This entry searches 14 crystals that contain silver for one whose elastic constant C11 is 89.40 GPa to within 6.00 GPa. Candidates are calculated one after another with PBEsol, using VASP. Earlier calculations have already provided the formation energy of every candidate, summarised in the table that follows.

```
candidate,structure,formation energy (eV/atom)
Mg2AlAgS4,I-42m,-1.095
NaAgBrCl,R3m,-1.065
Fe3Ag,Cu3Au type,0.354
AlGaAg2S4,I-4,-0.641
NiAg2Rh,P4/mmm,0.316
YAgS2,P3m1,-1.368
AgBiTeO,P4/nmm,-0.619
TiAlAg,P3m1,-0.075
Ag3SbTe4,Pm-3m,0.078
GaCd2AgS4,I-42m,-0.570
Ag2O,Pn-3m,-0.076
Na3AgO2,R-3m,-0.870
CdCuAgSiSe4,I-4,-0.339
AlCuAg,half-Heusler,0.101
```

Among crystals that contain silver, a higher formation energy has generally gone together with a higher elastic constant C11 in earlier results, which helps to decide which candidate to try. The search opens with GaCd2AgS4, for which the result is 82.79 GPa. To bring the result up, a crystal with a higher formation energy is needed, and CdCuAgSiSe4, with a formation energy of −0.339 eV/atom, gives 82.97 GPa. As the result is too low, the search moves to a higher formation energy and takes Ag2O (−0.076 eV/atom), which comes out at 89.54 GPa. The result lies within the allowed deviation from the target, and this crystal ends the search.